**Finding the biaxial strain in the (0001) plane that gives ScAlN2 (R-3m) a target longitudinal speed of sound**

Using PBEsol in Quantum ESPRESSO 7.5, the biaxial strain in the (0001) plane was adjusted from run to run to bring the longitudinal speed of sound of ScAlN2 (R-3m) to 10.841 km/s, within 0.030 km/s. The available settings are limited to -2.4, -1.6, -0.8 and 0 %.

A first calculation at -1.6 % returns 10.665 km/s. Being too low, the first result leaves the direction open. A second run at -2.4 % returns 10.839 km/s. The value is accepted, being within the tolerance, and the search ends.